Target: a band gap of 0.34 eV for GeTe (R3m), tolerance 0.02 eV. Variable: strain along [1-100] under uniaxial stress. Calculations: PBE in SIESTA. Only the settings -3, -2, -1 and 0 % can be run.

The search starts at 0 %, which gives 0.64 eV. First run at an extreme setting: value too high. Remaining settings are all on one side. Next run: -2 %, result 0.45 eV.

A straight line through the last two runs reaches the target at about -3.2 %. The nearest available setting is -3 %, which gives 0.33 eV. The result meets the target of 0.34 eV within tolerance. The search ends after three runs.